## Which of the crystals of space group Amm2 has the density of states near the Fermi level we need

Which of these 8 crystals of space group Amm2 has a density of states near the Fermi level of 1.63 states/eV per atom, to within 0.03 states/eV per atom? We work through them one at a time with revPBE in SIESTA. Before these calculations, all structures had been relaxed with PBEsol. Each candidate's mean atomic mass is known in advance and given below.

```
candidate  mean atomic mass (u)
MnWC2                        66
In2W2BC                     103
Mn2Fe5Pt                     73
Fe3Co4Ni                     58
PdPt5Ge3                    144
Ga2W2BC                      88
Mn3Co4Ni                     57
Al2W2BC                      74
```

Among crystals of space group Amm2, a higher mean atomic mass mostly goes with a lower density of states near the Fermi level, according to earlier results. This tells us where to look first. The first candidate is Ga2W2BC. Its density of states near the Fermi level comes out as 0.44 states/eV per atom. Since we fell short, we look for a lower mean atomic mass. Mn3Co4Ni, at 57 u, gives 1.61 states/eV per atom. This is close enough to the target of 1.63 states/eV per atom, and the search ends with this crystal after two runs.